Locating the strain along [001] under uniaxial stress at which Zn4SeS3 (Pm) reaches the wanted band gap

At which strain along [001] under uniaxial stress does the band gap of Zn4SeS3 (Pm) come to 2.33 eV, within 0.01 eV? We answer this with r2SCAN runs in VASP. The only settings we can calculate are -0.75, 0, +0.75 and +1.5 %.

The run at 0 % gives 2.40 eV. Above target, direction unknown. Second run at +0.75 %: 2.36 eV.

We fit a straight line to the last two runs, which hits the target near +1.31 %. The run at +1.5 %, closest to that, gives 2.33 eV. The result falls within the tolerance, and the search ends.